Searching for a wanted minimum direct gap across films that contain magnesium

The task is to pick, from 11 films that contain magnesium, a crystal whose minimum direct gap is 3.875 eV, give or take 0.100 eV. Each candidate is calculated in turn with PBE, using VASP 6.6.1.

Here are the candidates together with their mean nearest-neighbour distances, taken from earlier calculations.

| candidate | crystal structure | film | mean nearest-neighbour distance (Å) |
|---|---|---|---|
| Mg3Bi2(11-20) | P-3m1 | 4.7 Å | 2.9156 |
| Mg5Zn2O7(110) | – | 10 Å, Zn at the surface | 2.0841 |
| MgBe3O4(010) | Cm | 5.7 Å | 1.6179 |
| Mg4Te3Se(010) | Cm | 4.5 Å | 2.6347 |
| CaMgC4(010) | Cm | 3.7 Å | 1.6049 |
| SrMgCdP2(0001) | – | 15 Å, Mg at the surface | 2.7258 |
| MgHgS2(11-20) | R3m | 8.3 Å | 2.4418 |
| Mg2PCl(11-20) | P3m1 | 11.9 Å | 2.4900 |
| Mg4TeSe3(11-20) | R3m | 6.5 Å | 2.5657 |
| MgZrO3(11-20) | R3c | 8.0 Å | 2.0083 |
| MgHf2O5(001) | Cmcm | 15.7 Å | 1.9864 |

When we choose among the candidates, a pattern from earlier results helps. In films that contain magnesium, those with a larger mean nearest-neighbour distance mostly have a smaller minimum direct gap.

Our first choice is Mg4Te3Se(010), and the calculation gives 2.943 eV. Too low, so next comes MgHgS2(11-20) with a smaller mean nearest-neighbour distance of 2.4418 Å, giving 1.708 eV. The result for MgHgS2(11-20) moved away from the target, against the rule of thumb. So the mean nearest-neighbour distance is not all that matters here. We continue the search. Since the value is too low, a crystal with a smaller mean nearest-neighbour distance is chosen next. This is MgBe3O4(010), with 1.6179 Å, and it gives 4.061 eV. To bring the value down, a crystal with a larger mean nearest-neighbour distance is needed. MgZrO3(11-20), with a mean nearest-neighbour distance of 2.0083 Å, gives 3.717 eV. Too low. So the next pick has a smaller mean nearest-neighbour distance. MgHf2O5(001), with 1.9864 Å, gives 3.843 eV. This lies close enough to 3.875 eV, so the search ends with this crystal after five runs.